Calculations with PBEsol in Quantum ESPRESSO determine the biaxial strain in the (11-20) plane at which the in-plane stress of CdO (wurtzite) comes to -1.177 GPa, within 0.100 GPa. The accessible settings are limited to -2, -1, +1 and +2 %.

First run: +2 %, with 1.642 GPa.

With the value too high and given that more stretching needs more tensile stress, the next run uses +1 %. It gives 0.735 GPa.

A straight line through the last two runs reaches the target at about -1.1 %. The nearest available setting, -1 %, gives -0.614 GPa.

A linear estimate from the last two runs puts the target near -1.8 %. The closest setting available is -2 %, which gives -1.125 GPa.

The target -1.177 GPa is met within the tolerance, which ends the search after four runs.